# Searching crystals of space group P3m1 for a target density

Using WC in GPAW, the density was computed candidate by candidate to find, among 12 crystals of space group P3m1, one at 4.25 g/cm³ within 0.20 g/cm³.

The previously known mean atomic mass of the candidates is tabulated below.

```
candidate   mean atomic mass (u)
Si3GeC2                       30
GeSn2Pb                      129
RhPbAsP                      104
In3As2P                       88
ZrTaC                         95
RuPbAsP                      104
Mg6SeS5                       32
Al3AsP2                       36
SrGaGeH                       58
Zn2Hg2SeS3                    88
In2SbP                        96
Zn3HgSe2S2                    77
```

Earlier results for crystals of space group P3m1 showed that those with a higher mean atomic mass mostly had a higher density. This trend guided the choice of candidates.

1. For RuPbAsP, calculated first, the density came out as 7.47 g/cm³.
2. The result exceeded the target, so a candidate with a lower mean atomic mass was calculated next. For Al3AsP2, with 36 u, the result was 2.83 g/cm³.
3. From a straight line through the two latest results, the target was expected near a mean atomic mass of 57 u. We therefore calculated SrGaGeH, with 58 u, and obtained 5.11 g/cm³.

The search terminated after three runs without identifying the wanted crystal. Its mean atomic mass was constrained by the results and the guiding rule to lie between 36 u and 58 u, yet the untried candidates all lay outside this range. The result closest to it was 5.11 g/cm³, obtained for SrGaGeH.